Search over strain along [111] under uniaxial stress for a target maximum zone-centre phonon frequency without LO shift in Si5Sn3 (P-43m)

The target is a maximum zone-centre phonon frequency without LO shift of 421.16 cm⁻¹ for Si5Sn3 (P-43m), with a tolerance of 0.40 cm⁻¹. We vary the strain along [111] under uniaxial stress and compute each setting with PBEsol in VASP 6.6.1. Runs are possible only at -2.4, -1.2, 0, +1.2 and +2.4 %, and the search therefore stays within this set.

We begin with a run at 0 %. It gives 423.72 cm⁻¹. We are above the target and do not yet know the direction, so we probe −2.4 %. The result is 440.82 cm⁻¹.

The direction is wrong. We switch to the other side with a run at +1.2 %, which yields 421.91 cm⁻¹. Not far enough yet. The next run goes on to +2.4 % and returns 419.83 cm⁻¹. The search ends without a match. Settings +1.2 % and +2.4 % sit next to each other and their results enclose 421.16 cm⁻¹, yet both miss the tolerance. The nearer one is +1.2 % at 421.91 cm⁻¹. Interpolating linearly between them gives roughly +1.6 %.

We collect every run from the steps above in the following table, in the order of execution.

| strain (%) | max. phonon at Γ, no LO shift (cm⁻¹) |
|---|---|
| 0 | 423.72 |
| −2.4 | 440.82 |
| 1.2 | 421.91 |
| 2.4 | 419.83 |